At which pressure does the maximum atomic spin moment of Co4SnP (P-6m2) reach 0.588 μB, within 0.030 μB? I ran PBE calculations in VASP to find out. Calculations were possible at 0, 4, 8 and 16 GPa, and at no other settings.

At 16 GPa the result is 0.000 μB. First run: an extreme setting, and the value is too low. There is nothing further out in that direction, so the search moves the other way. 4 GPa gives 0.495 μB. The last two runs, joined by a straight line, hit the target at roughly 1.7 GPa. 0 GPa is the nearest setting I can use, and it gives 0.596 μB. Good enough. The search ends here, after three runs in total.